# Searching crystals that contain titanium for a chosen density of states near the Fermi level

Which of 14 crystals that contain titanium has a density of states near the Fermi level of 0.48 states/eV per atom, within 0.03 states/eV per atom? To find out, we calculate the density of states near the Fermi level with PBE in VASP 6.6.1, one candidate at a time.

The table below collects the mean nearest-neighbour distance of each candidate, taken from earlier calculations.

| candidate | structure | mean nearest-neighbour distance (Å) |
|---|---|---|
| TiPt3Si3Ge | Pm | 2.47 |
| LaTi2SbO6 | R3 | 2.07 |
| TiNbAl3Cu3 | P-4m2 | 2.71 |
| ZrTiInN | P-6m2 | 2.40 |
| TiAlRh2 | P4/mmm | 2.65 |
| Ti4AlInN2 | P-6m2 | 2.30 |
| TiTaGe2 | Pmmm | 2.80 |
| Mg2TiB6 | C2/m | 1.98 |
| TiW2 | Fmmm | 2.74 |
| ZrTi3Si4 | Pmm2 | 2.62 |
| TiAl2CoNi2 | P3m1 | 2.51 |
| Ti2IN | P-6m2 | 2.40 |
| Ti2WMoSi4 | Pm | 2.53 |
| Hf2TiC2N | I4mm | 2.23 |

The choice is guided by a pattern seen earlier in crystals that contain titanium. Those whose mean nearest-neighbour distance is larger mostly have a higher density of states near the Fermi level. Our first calculation, for TiNbAl3Cu3, gives 0.98 states/eV per atom. The value lies above the target. A crystal with a smaller mean nearest-neighbour distance should help, so Hf2TiC2N (2.23 Å) is next, giving 0.23 states/eV per atom. That is too low, so the next pick has a larger mean nearest-neighbour distance: TiPt3Si3Ge, at 2.47 Å. It gives 0.56 states/eV per atom. That is too high, so the next pick has a smaller mean nearest-neighbour distance: ZrTiInN, at 2.40 Å. It gives 0.52 states/eV per atom. A linear estimate from the last two results points to a mean nearest-neighbour distance near 2.33 Å. Of those still untested, Ti4AlInN2 is closest at 2.30 Å, and it comes out at 0.50 states/eV per atom. With this result, the search is over: this is the crystal we wanted, found after five runs.